Finding the biaxial strain in the (001) plane that gives AgF (rock salt) the wanted mean nearest-neighbour distance

For AgF (rock salt), I'm looking for the biaxial strain in the (001) plane that gives a mean nearest-neighbour distance of 2.4933 Å ± 0.0060 Å, using PBE in GPAW. For this check, the available settings are 0, +0.75, +1.5 and +2.25 %, so the answer has to come from one of those.

Run 1 at +2.25 % comes out at 2.4324 Å.

First run: an extreme setting, and the value is too low. There is nothing further out in that direction, so the search moves the other way. +1.5 % gives 2.4558 Å.

A linear estimate gives about +0.30 %. The closest available setting is 0 %, with 2.5111 Å.

The last two runs, joined by a straight line, hit the target at roughly +0.48 %. +0.75 % is the nearest setting I can use, and it gives 2.4810 Å.

Neither 0 % nor +0.75 % gets within the tolerance, although the target of 2.4933 Å lies between their results and the two settings are neighbours. Closest result: 2.4810 Å, from +0.75 %. By linear interpolation the target corresponds to about +0.44 %.